Calculations with LDA in VASP are used to determine the share of Al replaced by Co at which the bulk modulus of Al (fcc) equals 147 GPa, within a tolerance of 9 GPa. The setup permits calculations at 0, 25, 50, 75 and 100 %, and no other values can be chosen.

The first run, at 100 %, gives 269 GPa. An initial value above the target, obtained at the limit of the range, left settings on only one side to try. Next was 50 %: 208 GPa. The direction is correct, yet the step was too small. We proceed to 0 % and obtain 83 GPa. A straight line through the last two runs reaches the target at about 26 %. The nearest available setting is 25 %, which gives 142 GPa. With this value the target of 147 GPa is met within the tolerance, and the search is finished.